Among 13 crystals of three elements, we look for one with a mean nearest-neighbour distance of 2.339 Å, within 0.030 Å. We calculate candidates one by one with AM05 in VASP 6.6.1.

The mean atomic mass is known for all candidates. The table collects it.

```
candidate                  mean atomic mass (u)
Cd4TeSe3 (Pmm2)                             102
TiCo2Mo (Cmmm)                               65
FeCo2Pd3 (Pmm2)                              82
SnPbSe2 (P4/mmm)                            121
LiTaO3 (cubic perovskite)                    47
TiRu2Mo (P4/mmm)                             86
Li2ZrO3 (C2/c)                               26
ScNbO4 (Cmmm)                                34
Fe2CoGe (F-43m)                              61
La3YO6 (P3m1)                                60
Cd6SeS5 (P3m1)                               76
Ga2TeS (P4/mmm)                              75
AlWN2 (P3m1)                                 60
```

Earlier results for crystals of three elements show that those with a higher mean atomic mass mostly have a larger mean nearest-neighbour distance. We use this to guide the choice. For Fe2CoGe, our first candidate, the mean nearest-neighbour distance is 2.434 Å. That is too high, so we turn to a crystal with a lower mean atomic mass: LiTaO3, with 47 u. It gives 2.129 Å. That is too low, so we turn to a crystal with a higher mean atomic mass: La3YO6, with 60 u. It gives 2.359 Å. So this is the crystal we want. The search takes three runs in total.